### Finding the pressure that gives CdPbS2 (P3m1) the wanted minimum direct gap

The goal is a minimum direct gap of 1.876 eV for CdPbS2 (P3m1), with a tolerance of 0.004 eV, and the setting we vary is the pressure. Each run is a PBE calculation in FLEUR. The set of possible runs is limited to 0, 1.5, 3 and 4.5 GPa.

At 0 GPa, the first calculation comes out at 1.896 eV.

So the opening run was at the edge of the range, and it gave too high a value. There is no room to go further out, which means every remaining candidate is on one side. We take 3 GPa next and get 1.846 eV.

A straight line through the last two results hits the target at roughly 1.2 GPa. The nearest setting to that is 1.5 GPa, which gives 1.878 eV.

That meets the target of 1.876 eV within the tolerance. The search took three runs in total.